## Finding the biaxial strain in the (001) plane at which Zr3HfO8 (P-4m2) reaches a target volume per atom

We want the biaxial strain in the (001) plane at which Zr3HfO8 (P-4m2) has a volume per atom of 11.345 Å³. A tolerance of 0.020 Å³ is allowed. The runs use r2SCAN in VASP. The setting is limited to a fixed set. It can take -0.8, 0, +0.8 and +1.6 %, and nothing in between.

The search begins at 0 %, where the value is 11.207 Å³.

So far the value is too low. Physics helps here: stretching a crystal usually gives it more volume. The next run therefore uses +0.8 % and gives 11.351 Å³.

That is close enough to 11.345 Å³. We stop here.

An exact value of 11.345 Å³ would need about +0.767 %, by interpolation between the runs.